**Finding the strain along [11-20] under uniaxial stress at which GeSn (wurtzite) reaches a target mean nearest-neighbour distance**

The task is to find the strain along [11-20] under uniaxial stress at which GeSn (wurtzite) has a mean nearest-neighbour distance of 2.6511 Å, to within 0.0003 Å. Calculations with r2SCAN, performed in the unnamed plane-wave code, provide the answer. Each run must use one of the following settings: -1.6, -0.8, 0, +0.8 and +1.6 %.

The first run, at 0 %, gives 2.6503 Å. Because the current value is too low and stretching a crystal usually moves its atoms apart, the setting is moved accordingly. The run at +0.8 % gives 2.6511 Å. Since this is within the tolerance, the search is complete.